### Setting the isotropic strain to reach a chosen band gap in Ga2O3 (corundum)

The aim is to find the isotropic strain that gives Ga2O3 (corundum) a band gap of 2.59 eV, to within 0.05 eV. We run calculations with LDA in the unnamed plane-wave code to find it. Only the following settings are possible for the runs: 0, +0.75, +1.5, +2.25 and +3 %.

The first run is at 0 %. It gives 3.04 eV. The search started at one end of the range, and the result was too high. That leaves only the settings on one side. I chose +0.75 % for the next run. The result was 2.79 eV. Fitting a straight line to the last two runs, we expect the target at about +1.35 %. We run at +1.5 %, as close as we can get. The result is 2.56 eV. That is close enough to the target of 2.59 eV. The search stops here.

The next table shows every run in the order it was done.

```
strain (%)  band gap (eV)
0                    3.04
0.75                 2.79
1.5                  2.56
```